Calculations with PBE in VASP are used to find the share of Si replaced by Hf that gives Si3SnO8 (C2/m) a density of 5.88 g/cm³, with a tolerance of 0.30 g/cm³. Runs are available at 0, 33.3, 66.7 and 100 % and at no intermediate or further settings.

Starting at 33.3 %, the calculated value is 6.55 g/cm³.
This is too high. Since one run does not show which direction to go, a second run is made at 66.7 %. It gives 7.67 g/cm³.
Drawing a straight line through the last two points puts the target near 13 %. The run at 0 %, the nearest available setting, gives 5.05 g/cm³.
The search ends without a setting that fits. Between 0 % and 33.3 %, two neighbouring settings, the result passes 5.88 g/cm³, yet neither is close enough. The best is 33.3 % at 6.55 g/cm³. Interpolating linearly gives about 18 % for the target.